Among 16 crystals of space group P2_1/c, a crystal with a formation energy of -0.562 eV/atom within 0.100 eV/atom is sought. The candidates are calculated one after another with PBEsol in VASP.

As a starting point, the volume per atom of each candidate, as determined in earlier calculations, is shown below.

```
candidate   volume per atom (Å³)
CuP2                       15.63
BeAgN                      11.46
ZrSiO4                     10.04
LuScAl2O6                  10.93
AgP2                       18.26
SrVAs2                     26.16
TiWO4                      10.82
Ca2ZrHfTe6                 29.68
AuP2                       18.46
LiSe2C                     20.00
LaYAl2O6                   13.05
WO3                        13.63
SiP2O7                      9.48
WS2                        16.77
HfMoO4                     11.82
HfNbO4                     12.03
```

Among crystals of space group P2_1/c, a larger volume per atom has been found in earlier results to go mostly with a higher formation energy, and the selection was guided accordingly.

Calculation of HfNbO4 as the first candidate yields -3.074 eV/atom. The result lies below the target. Accordingly, SrVAs2, whose volume per atom of 26.16 Å³ is larger, is calculated next and gives -0.560 eV/atom. This crystal is therefore the one that was sought, and the search was concluded after two runs.